This entry searches 10 crystals that contain nitrogen for one with a minimum direct gap of 2.766 eV, within 0.090 eV. Candidates are calculated one by one with TPSS in VASP 6.6.1. The table lists the mean atomic mass of all candidates, known beforehand.

| candidate | structure | mean atomic mass (u) |
|---|---|---|
| InAlN2 | Pmc2_1 | 42.5 |
| TaNbN2 | Imm2 | 75.5 |
| AlN | rock salt | 20.5 |
| KYMgN2 | P-4m2 | 36.1 |
| AlGaIn2N4 | Pm | 47.8 |
| Al2Ga3N5 | I-4m2 | 33.3 |
| Mg4ZrN4 | P-43m | 27.2 |
| Sc3GaN4 | R-3m | 32.6 |
| Sn3N4 | I-43d | 58.9 |
| Hf2SN2 | P-3m1 | 83.4 |

For crystals that contain nitrogen, earlier results indicate that the minimum direct gap is mostly smaller where the mean atomic mass is higher. The search uses this to decide which candidate to try.

Starting with Sc3GaN4 gives a minimum direct gap of 1.601 eV. Too low. Next is a crystal with a lower mean atomic mass, AlN at 20.5 u. Result: 5.624 eV. A straight line through the last two results puts the target at a mean atomic mass of about 29.1 u. Of the candidates left, Mg4ZrN4 comes nearest, with 27.2 u. It gives 2.807 eV. This is the one that was looked for, with the target of 2.766 eV met.